Our target is an effective hole mass of 0.70 mₑ for ZrGePb2N4 (Cm), with a tolerance of 0.01 mₑ. The setting we vary is the biaxial strain in the (100) plane, and each run uses PBEsol in Quantum ESPRESSO 7.5. Runs are limited to -3, -2, -1 and 0 %, and no other setting can be chosen.

We start at 0 % and obtain 0.80 mₑ. The first run used the setting at one end of the available range, and its result was too high. That leaves only the settings on one side, so the workflow moves on to -1 %, which gives 0.75 mₑ. The linear estimate from the last two runs is about -2.0 %, so the next run is at -2 %, the nearest available setting. It gives 0.70 mₑ. The value of 0.70 mₑ at -2 % lies within the tolerance, so we stop here. It took three runs to reach 0.70 mₑ.